The question here is which biaxial strain in the (10-10) plane brings the volume per atom of K2HgAs (P6_3/mmc) to 30.9 Å³ within 0.1 Å³. It is answered with PBEsol calculations in GPAW 26.7.0. At settings other than -1, 0, +1 and +2 %, no runs could be done.

A first run at -1 % results in 30.3 Å³. Up to this point the value was too low. It is known that stretching a crystal usually gives it more volume, so the search moved to 0 % and obtained 30.5 Å³.

The last two runs give a linear estimate of about +2.0 %. The nearest setting to this is +2 %, where the result is 31.2 Å³. A linear estimate based on the last two runs points to about +1.1 %. We therefore run at +1 %, the closest available setting, and obtain 30.8 Å³. With 30.8 Å³ at +1 %, the target is met after four runs.

The table below lists all runs described above, in the order in which they were made.

\begin{tabular}{lr}
\hline
strain (\%) & volume per atom (Å³) \\
\hline
-1 & 30.3 \\
0 & 30.5 \\
2 & 31.2 \\
1 & 30.8 \\
\hline
\end{tabular}